At what share of In replaced by B does the bulk modulus of InP (zinc blende) reach 144.32 GPa, to within 7.00 GPa? We answer this with calculations using PET-OMAD-S in UPET. Only the settings 0, 25, 50, 75 and 100 % are open to calculation, so the search proceeds over this list alone.

Starting at 50 %, we find 100.53 GPa.

Because the value is too low and one point fixes no direction, we take a second point at 75 %, where we find 125.36 GPa.

A straight line through the last two runs reaches the target at about 94 %. The nearest available setting is 100 %, and it gives 159.57 GPa.

The search therefore ends without a setting that satisfies the tolerance. Between the neighbouring settings 75 % and 100 % the result passes through the target of 144.32 GPa, but neither run lands close enough to it. The best we can offer is 100 %, with 159.57 GPa. Interpolating linearly between the two results, we would expect to reach the target at about 89 %.